### Finding the strain along [001] under uniaxial stress that gives InTlBrCl (P4mm) the wanted mean nearest-neighbour distance

For InTlBrCl (P4mm), we search for the strain along [001] under uniaxial stress that gives a mean nearest-neighbour distance of 3.289 Å, with a tolerance of 0.002 Å. The calculations use PBE in VASP 6.6.1. You can pick from -1, 0, +1 and +2 %, and no other settings are possible for the runs.

Starting at 0 %, we obtain 3.275 Å.

The value is below the target, but from a single run we cannot tell the direction. A second run at -1 % gives 3.290 Å.

This value is close enough to the target, and we stop after two runs.